I looked for the biaxial strain in the (100) plane at which HfSi5Ge2C4 (Pmm2) has a strain normal to the plane of 0.86 %, allowing 0.10 % either way, and used PET-MAD-S 1.6 in UPET 0.3.1 for every run. The settings are limited to -1.6, -0.8, +0.8 and +1.6 %, so any run has to use one of them.

At -1.6 %, the first run gave 1.25 %. The current value is too high. A crystal that is stretched in a plane usually gets thinner across it, so I chose +0.8 % as the next setting. It gave -0.68 %. A straight line through the last two runs reaches the target at about -1.12 %. The nearest setting available is -0.8 %, and it gave 0.58 %. This search ended without a match. -1.6 % and -0.8 % are next to each other among the available settings, and their results enclose 0.86 %, yet both fall outside the tolerance. I record -0.8 % as the closest, with 0.58 %. Interpolating linearly between them puts the target at about -1.13 %.

For reference, here are all of these runs in the order they were carried out.

```
strain (%)	normal strain (%)
-1.6	1.25
0.8	-0.68
-0.8	0.58
```